**Searching among crystals of space group P-4m2 for a crystal with a chosen maximum zone-centre phonon frequency without LO shift**

The question here is which of 14 crystals of space group P-4m2 has a maximum zone-centre phonon frequency without LO shift of 562.67 cm⁻¹, within 20.00 cm⁻¹. The maximum zone-centre phonon frequency without LO shift is calculated for one candidate at a time with PBE in VASP. For each candidate, the volume per atom is known from previous calculations. The values are as follows.

```
candidate,volume per atom (Å³)
Si2GeC,15.3
Cu2PF,14.7
Hg2PbP2,24.2
WSiC2,12.0
Cu2AsF,15.9
ScInN2,15.3
ZrGe2Sn,30.0
Zr3HfS8,20.7
AlGaIn2Sb4,33.2
Be2TeS,18.4
AlBP2,16.0
GaAlAs2,23.7
Cu2NF,12.1
SiGe3,22.8
```

In earlier results for crystals of space group P-4m2, crystals whose volume per atom is larger mostly have a maximum zone-centre phonon frequency without LO shift that is lower, which serves as a guide for the selection.

The first candidate is AlBP2, whose maximum zone-centre phonon frequency without LO shift comes out as 656.55 cm⁻¹. With the last result too high, Be2TeS is chosen next for its larger volume per atom of 18.4 Å³. Its calculation gives 568.41 cm⁻¹. Since the result lies within the tolerance around the target of 562.67 cm⁻¹, this crystal is the one sought, and the search is complete.